## How to set the pressure so that TiVSi2 (Cmmm) reaches a chosen volume per atom

The question is at which pressure the volume per atom of TiVSi2 (Cmmm) reaches 13.423 Å³, within 0.070 Å³. I answered it with PET-MAD-S 1.6 calculations in UPET 0.3.1. For this one, runs can be done at 0, 4, 8 and 12 GPa and nowhere in between.

At 12 GPa the result is 12.597 Å³.

The value so far is too low. Since pressure lowers the volume per atom, the next setting to try is 4 GPa, and that gives 13.219 Å³.

Fitting a straight line to the last two runs suggests 1.4 GPa. The closest setting on offer is 0 GPa, and the result is 13.585 Å³.

This is a case where the available settings are simply too coarse. The results for the neighbours 0 GPa and 4 GPa bracket 13.423 Å³, but neither is within tolerance. The nearest is 0 GPa, at 13.585 Å³. A straight-line interpolation between the two suggests about 1.8 GPa.